We want to find the biaxial strain in the (0001) plane at which Lu2YSc3O9 (P3m1) has a density of 6.558 g/cm³, to within 0.020 g/cm³, using PBEsol in VASP. Only the settings -3, -1.5, 0, +1.5 and +3 % are available for runs, so the search is limited to these.

The search begins at -1.5 %, where the value is 6.797 g/cm³.

Our current value is too high. Physics points the way here: stretching a crystal usually lowers its density. Following that, we moved to +1.5 % and obtained 6.629 g/cm³.

Fitting a straight line through the two most recent results gives about +2.8 %, and the nearest setting, +3 %, yields 6.557 g/cm³.

This lies within the tolerance of the target, so the search ends here, after three runs.